Using rVV10 in the unnamed plane-wave code, we look for the strain along a shortest lattice vector under uniaxial stress at which GeSb2Te2Se2 (single layer) has a minimum direct gap of 0.499 eV, give or take 0.004 eV. Runs are limited to -1.5, -0.75, 0, +0.75 and +1.5 %, and no other setting can be chosen.

At 0 %, the first calculation gives 0.483 eV. The value is too low. With only one run we cannot tell the direction, so we try +0.75 % next and get 0.456 eV. Fitting a straight line to the last two runs places the target at about -0.44 %. We take -0.75 %, the nearest available setting, which yields 0.497 eV. Since this is close enough to 0.499 eV, within the tolerance, no further runs are needed. The search took three runs in total.